It is to be determined at which pressure a band gap of 3.485 eV ± 0.005 eV is obtained for Zr2HfO6 (P-3m1). PBE calculations are run in GPAW for this. Runs may be carried out at 0, 2.5, 5, 7.5 and 10 GPa, and at no other settings.

The first run is made at 0 GPa, and 3.391 eV is obtained. Too low a value was returned by the first run, made at an extreme setting. This left settings on a single side, of which 5 GPa was taken next. It gave 3.446 eV. About 8.5 GPa is obtained as a linear estimate from the last two runs. 7.5 GPa is the nearest setting available, and 3.471 eV is found there. The last two runs are joined by a straight line, which meets the target at about 8.9 GPa. The nearest setting, 10 GPa, gives 3.496 eV. Between the neighbouring settings 7.5 GPa and 10 GPa the target of 3.485 eV is crossed, yet neither result falls within the tolerance. The best result, 3.496 eV, was obtained at 10 GPa. If a straight line is drawn between the two results, 3.485 eV is reached at about 8.9 GPa.

The runs described in this section are listed below in chronological order.

| pressure (GPa) | band gap (eV) |
|---|---|
| 0 | 3.391 |
| 5 | 3.446 |
| 7.5 | 3.471 |
| 10 | 3.496 |